Search over biaxial strain in the (001) plane for a target volume per atom of Al2RhIr (P4/mmm)

For Al2RhIr (P4/mmm), the biaxial strain in the (001) plane is varied until the volume per atom comes to 13.48 Å³, within 0.02 Å³. The calculations use r2SCAN in VASP. Calculations are limited to -1, 0, +1 and +2 %.

Starting at 0 % gives 13.31 Å³. The search moves to +1 %, because the value is too low and stretching a crystal usually gives it more volume. At +1 % the result is 13.47 Å³. This is within the tolerance, and the search ends after two runs.